Matching a target density of states near the Fermi level among films that contain zirconium

Calculations with PBE in Quantum ESPRESSO were made for one candidate after another, to find among 11 films that contain zirconium one with a density of states near the Fermi level of 0.462 states/eV per atom within 0.030 states/eV per atom.

Before the search, the mean nearest-neighbour distance of each candidate was known from earlier calculations. The values were these.

| candidate | crystal structure | film | mean nearest-neighbour distance (Å) |
|---|---|---|---|
| Cs2ZrAsP(100) | Immm | 7.8 Å | 2.9419 |
| ZrAlN2(10-10) | P-3m1 | 5.2 Å | 2.0328 |
| Zr2CS(11-20) | P6_3/mmc | 5.1 Å | 2.3325 |
| ZrTiNbN3(010) | Imm2 | 8.9 Å | 2.1437 |
| ZrNi(010) | – | 10 Å, Zr at the surface | 2.6393 |
| Zr2BC(10-10) | R-3m | 5.8 Å | 2.2248 |
| Zr2HfTiN2(010) | Amm2 | 15.4 Å | 2.1783 |
| ZrVSi(100) | P4/nmm | 5.5 Å | 2.5762 |
| Zr2Ti3N5(100) | C2/m | 4.5 Å | 2.0011 |
| ZrTiCrN3(010) | Imm2 | 8.8 Å | 2.0886 |
| ZrTi5N6(010) | C2/m | 9.2 Å | 2.0562 |

For films that contain zirconium, earlier results showed that the density of states near the Fermi level was mostly higher where the mean nearest-neighbour distance was larger. The search made use of this.

The first candidate, Zr2HfTiN2(010), gave a density of states near the Fermi level of 0.748 states/eV per atom. This was too high, so a crystal with a smaller mean nearest-neighbour distance came next: Zr2Ti3N5(100), with 2.0011 Å. It gave 0.485 states/eV per atom. The result matched the target of 0.462 states/eV per atom within the tolerance, so this crystal was the one sought.